Target: a volume per atom of 29.98 Å³ for GaIn2Sb2P (I-4m2), within 0.02 Å³. To get there, the strain along [001] under uniaxial stress is changed and each run is calculated in the unnamed code with r2SCAN. Runs can be done only at -2, -1, 0, +1 and +2 %.

At 0 % the result is 29.77 Å³. So far the value is too low. Known from physics: stretching a crystal usually gives it more volume. Next run uses +2 % and gives 29.99 Å³.

This meets the target of 29.98 Å³. Search ends. By interpolation, the 29.98 Å³ mark falls near +1.91 %.